The aim is to find the pressure at which the lattice parameter a of Mn (fcc) reaches 3.452 Å, within 0.002 Å. Calculations with PET-OMAD-S in UPET are used to answer this. Calculations are available only at the settings 0, 2, 4, 6 and 8 GPa.

Starting at 0 GPa, the calculation produces 3.461 Å.
At this stage the value was too high. It is known that pressure usually shortens the lattice parameters. The search therefore turned to 4 GPa, and the result was 3.444 Å.
The last two results, joined by a straight line, point to about 2.1 GPa. Since the nearest available setting is 2 GPa, the next run is made there. It gives 3.453 Å.
That result is within the tolerance, and the search is complete after three runs.